Which of 8 crystals with the half-Heusler structure has a density of 8.2 g/cm³, within 0.2 g/cm³? The density is calculated with LDA in ABINIT, one candidate at a time. We already know the mean atomic mass of every candidate. The values are listed here.

```
candidate  mean atomic mass (u)
NbFeAs                     74.6
TaRuAs                    119.0
TaRuBi                    163.7
InIrBi                    172.0
TaRuP                     104.3
TaRuSb                    134.6
LiAlSi                     20.7
TaInPt                    163.6
```

Earlier results for crystals with the half-Heusler structure show that those with a higher mean atomic mass mostly have a higher density. This guides the choice of candidate.

We start with TaRuSb. The calculated density is 11.9 g/cm³. The result is too high. We turn to a lower mean atomic mass and choose NbFeAs (74.6 u). It yields 8.5 g/cm³. Too high. The next candidate should have a lower mean atomic mass. LiAlSi, at 20.7 u, gives 2.1 g/cm³. The target was 8.2 g/cm³. By the data and the search rule, the wanted mean atomic mass lies between 20.7 u and 74.6 u. None of the remaining candidates lies in this range. The closest was NbFeAs, at 8.5 g/cm³. So the search found no crystal.